At which biaxial strain in the (0001) plane does Ag3AsS3 (R3c) have a band gap of 1.76 eV, within 0.01 eV? Calculations with HSE06@PBE in GPAW 26.7.0 provide the answer. The crystal structures used here had been relaxed beforehand with r2SCAN. Runs exist for -3.6, -2.4, -1.2 and 0 % and for no other settings, so the question has to be answered on this grid.

The search begins at 0 %, where the value is 1.88 eV. Since the first run, made at the end of the range, gave a value that was too high, every setting that could lower it lies on the same side. We take -2.4 % next and find 1.76 eV. This is within the tolerance of the target, so the search ends here.